Which biaxial strain in the (100) plane brings the density of Al2Ga4As5P (Cm) to 4.505 g/cm³, within 0.020 g/cm³? Calculations with PET-OMat-S, done in UPET 0.3.1, settle this. The available settings are -1.5, 0, +1.5 and +3 %. No other setting can be run.

Run 1 is at 0 %. It gives 4.401 g/cm³. Result so far: too low. From physics, stretching a crystal usually lowers its density. The search therefore continues with -1.5 %, which gives 4.505 g/cm³. The result is close enough to the target. No further run is needed.